A search among crystals that contain boron for a given transverse speed of sound: progress report

We are looking for a crystal among 9 crystals that contain boron whose transverse speed of sound is 4.88 km/s, to within 0.10 km/s. Each candidate is calculated with PET-OMAD-S in UPET 0.3.1, one after the other. We start from the mean nearest-neighbour distance of each candidate, which earlier calculations provide:

```
candidate          mean nearest-neighbour distance (Å)
V10SiPbB4 (I422)                                  2.18
AlIn4BAs6 (P3m1)                                  2.47
GaBSb2 (P3m1)                                     2.38
GaCu2BS4 (I-4)                                    2.06
AlIn6BP6N2 (Imm2)                                 2.16
BP (zinc blende)                                  1.96
Al2GaBP2N2 (Pm)                                   1.87
Ta4BC (P4/nbm)                                    2.43
BaBC7 (Amm2)                                      1.61
```

Within crystals that contain boron, earlier results link a larger mean nearest-neighbour distance to a lower transverse speed of sound in most cases. This relation shapes the choice of candidates.

Our first calculation was for GaBSb2. Its transverse speed of sound is 2.46 km/s. The target lies higher, so we went to a crystal with a smaller mean nearest-neighbour distance: BP, at 1.96 Å, which gives 6.67 km/s. The last two results define a straight line that reaches the target at a mean nearest-neighbour distance of about 2.14 Å. Among those left, AlIn6BP6N2 is closest (2.16 Å), and its result is 2.84 km/s. A straight line through the last two results puts the target at a mean nearest-neighbour distance of about 2.05 Å. Of the remaining candidates, GaCu2BS4 (2.06 Å) comes nearest, and it gives 3.23 km/s. After four runs, we stop here without a suitable crystal. To meet the target of 4.88 km/s, the mean nearest-neighbour distance should lie between 1.96 Å and 2.06 Å, as both our results and the search rule indicate. No remaining candidate has mean nearest-neighbour distance in that interval. The closest we came was GaCu2BS4, with 3.23 km/s.